### Candidates for a target formation energy among crystals that contain niobium

The task is to find which of 13 crystals that contain niobium has a formation energy of -1.05 eV/atom, within 0.10 eV/atom. Single-candidate runs with PBEsol in VASP are used. Earlier calculations give the following values of the mean nearest-neighbour distance for the candidates.

<table>
<tr><th>candidate</th><th>structure</th><th>mean nearest-neighbour distance (Å)</th></tr>
<tr><td>Li2NbAuO4</td><td>P-6m2</td><td>2.00</td></tr>
<tr><td>NbAg3O4</td><td>C2/c</td><td>1.97</td></tr>
<tr><td>NbMnSi</td><td>P-62m</td><td>2.44</td></tr>
<tr><td>TaNbW4</td><td>Cmme</td><td>2.73</td></tr>
<tr><td>HfTa3NbC5</td><td>I4mm</td><td>2.22</td></tr>
<tr><td>HfNb2CN2</td><td>Immm</td><td>2.20</td></tr>
<tr><td>Nb3CN2</td><td>P-3m1</td><td>2.19</td></tr>
<tr><td>Ti2NbN3</td><td>P-3m1</td><td>2.12</td></tr>
<tr><td>MgNb2O5</td><td>Cmcm</td><td>1.96</td></tr>
<tr><td>NbWC2</td><td>P4/mmm</td><td>2.19</td></tr>
<tr><td>Hf3Nb3B4</td><td>Amm2</td><td>2.24</td></tr>
<tr><td>SrCaHfNbO6</td><td>I-4</td><td>2.12</td></tr>
<tr><td>Y3NbO7</td><td>Cmcm</td><td>2.08</td></tr>
</table>

The selection uses a trend seen in earlier results for crystals that contain niobium: a larger mean nearest-neighbour distance mostly comes with a higher formation energy.

First, Li2NbAuO4 is calculated, giving -1.57 eV/atom.

Below target, so the next choice is Y3NbO7, with a larger mean nearest-neighbour distance of 2.08 Å. It yields -3.46 eV/atom.

Contrary to the rule, Y3NbO7 lies further from the target than the previous candidate, so the mean nearest-neighbour distance does not determine the result alone. Since the result falls short of the target, the search turns to TaNbW4, whose mean nearest-neighbour distance is larger, at 2.73 Å. Its result is -0.06 eV/atom.

Too high. Moving to a smaller mean nearest-neighbour distance, NbMnSi (2.44 Å) is calculated next and gives -0.63 eV/atom.

From the last two results, a linear estimate places the target at a mean nearest-neighbour distance of about 2.23 Å. The candidate nearest to this is HfTa3NbC5, with a mean nearest-neighbour distance of 2.22 Å. It gives -0.74 eV/atom.

This is too high, so a crystal with a smaller mean nearest-neighbour distance is next: Nb3CN2, with a mean nearest-neighbour distance of 2.19 Å. It gives -1.03 eV/atom.

With a deviation from -1.05 eV/atom inside the tolerance, this crystal is the one sought.